**Finding a wanted ionisation energy among films with (11-20) faces**

Which of 13 films with (11-20) faces has an ionisation energy of 6.058 eV, within 0.050 eV? The ionisation energy is calculated one candidate at a time with rSCAN in VASP 6.6.1. Before these calculations, all structures had been relaxed with PBEsol.

Earlier calculations give the band gap for each candidate. These values are listed below.

| candidate | crystal structure | film | band gap (eV) |
|---|---|---|---|
| CdHgS2(11-20) | – | 8 Å, S at the surface | 1.706 |
| GaAlSb2(11-20) | R3m | 13.0 Å | 0.774 |
| HgS(11-20) | wurtzite | 4.2 Å | 1.765 |
| Al2SbP(11-20) | R3m | 8.2 Å | 1.107 |
| Ga5In3Bi2N10(11-20) | – | 8 Å, Bi at the surface | 1.751 |
| TlBiS2(11-20) | R-3m | 4.1 Å | 2.151 |
| Al2O3(11-20) | R-3 | 9.6 Å | 4.247 |
| ZnHgSeS(11-20) | P3m1 | 4.0 Å | 2.196 |
| Al2AsP(11-20) | R3m | 9.9 Å | 1.137 |
| In2CS(11-20) | P3m1 | 7.6 Å | 0.720 |
| ScAlN2(11-20) | R-3m | 9.1 Å | 1.280 |
| Mg4TeS3(11-20) | P3m1 | 8.3 Å | 3.036 |
| CdHgTeS(11-20) | – | 8 Å, Te at the surface | 1.750 |

In earlier results for films with (11-20) faces, band gap and ionisation energy mostly rise together. We pick candidates with this in mind.

Al2SbP(11-20) is calculated first. The ionisation energy is 5.413 eV.

The value is below the target, so we pick a larger band gap. HgS(11-20) has 1.765 eV and gives 5.885 eV.

From a straight line through the last two points, the target lies near a band gap of 2.006 eV. We take TlBiS2(11-20), at 2.151 eV, and get 5.212 eV.

This goes against the rule of thumb: TlBiS2(11-20) moved the value away from the target. So the band gap alone does not decide it. We continue. To bring the value up, a crystal with a larger band gap is chosen. This is Mg4TeS3(11-20) (3.036 eV), which gives 6.031 eV.

This meets the target of 6.058 eV. The search ends here.